Calculations with PBEsol (CP2K) are used to find the pressure that brings the change in volume per atom of NaTaN2 (R-3m) to -2.8 %, within 0.3 %. Calculations are available only at the following settings: 2.5, 5, 7.5 and 10 GPa.

The search starts at 10 GPa, giving -6.3 %. An extreme setting was tried first. Its result was too low, which leaves only the settings on one side of it. Of these, 5 GPa is run next and gives -3.4 %. The last step moved toward the target but not far enough. The next run, at 2.5 GPa, gives -1.8 %. Neither 2.5 GPa nor 5 GPa, two neighbouring settings whose results enclose the target of -2.8 %, comes within the tolerance. 5 GPa is closest, with -3.4 %. By linear interpolation, the target would be reached at about 4.1 GPa.

For reference, the full set of runs is tabulated below in order of execution.

\begin{tabular}{lr}
\hline
pressure (GPa) & change in volume (\%) \\
\hline
10 & -6.3 \\
5 & -3.4 \\
2.5 & -1.8 \\
\hline
\end{tabular}